The question here is which share of Hf replaced by Zr brings the lattice parameter c of HfWN2 (P-6) to 5.831 Å, within 0.003 Å. We answer it with PBEsol calculations in VASP 6.6.1. Results can be obtained for 0, 33.3, 66.7 and 100 % and nothing in between.

At 66.7 %, the first calculation comes out at 5.841 Å.

That lies above the target. To see which way to go, a second run is made at 100 %, and it gives 5.859 Å.

Drawing a straight line through the last two results puts the target near 48 %. We take 33.3 %, the closest setting on offer, and get 5.824 Å.

Neither 33.3 % nor 66.7 % works. These neighbouring settings give results on either side of the target of 5.831 Å, but both fall outside the tolerance. The best we can do is 33.3 %, which gives 5.824 Å, while a straight line between the two results crosses the target at about 47 %.